For LaScAl2O6 (P-3m1), the question is which biaxial strain in the (10-10) plane gives a minimum direct gap of 3.894 eV, within 0.004 eV. Calculations with PBE, run in the unnamed plane-wave code, are used to answer it. Keep in mind that runs exist only for -0.5, 0, +0.5 and +1 %, so the answer must be one of these settings.

At +0.5 %, the starting point, the result is 3.837 eV.
This is too low, and with only one run it is not yet clear which way to go. A second run is therefore made at +1 %, giving 3.764 eV.
A linear estimate from the last two results puts the target near +0.11 %. We run the closest available setting, 0 %, and obtain 3.895 eV.
That result is close enough to the target of 3.894 eV, and no further runs are needed.

All runs discussed so far are collected in the following table, in the order they were made.

| strain (%) | minimum direct gap (eV) |
|---|---|
| 0.5 | 3.837 |
| 1 | 3.764 |
| 0 | 3.895 |